We sought the biaxial strain in the (110) plane at which the mean nearest-neighbour distance of CsPbBr2Cl (P4/mmm) reaches 3.0492 Å, within 0.0030 Å, using LDA calculations in VASP 6.6.1. Runs are available at -2, -1, 0, +1 and +2 % and at no other settings.

At 0 %, the calculated value is 3.0631 Å.
The current value is too high. As stretching a crystal usually moves its atoms apart, the appropriate next setting is -1 %, and this yields 3.0488 Å.
With the target of 3.0492 Å now matched within the tolerance, the search ends after two runs.
Interpolated between the calculated settings, the exact value 3.0492 Å lies at approximately -0.97 %.